The question is which pressure brings the volume per atom of Sn (I4_1/amd) to 25.9 Å³, with a tolerance of 0.1 Å³. It is answered with PBEsol calculations in VASP 6.6.1. The available settings are limited to 0, 2, 4, 6 and 8 GPa.

Starting at 0 GPa, the result is 26.9 Å³.

So far the result is too high. It is known that pressure lowers the volume per atom. This points to 4 GPa as the next setting, and it gives 25.3 Å³.

Fitting a straight line to the last two results puts the target near 2.5 GPa. The run is made at 2 GPa, the nearest available setting, giving 26.0 Å³.

This is within the tolerance, and the search ends here.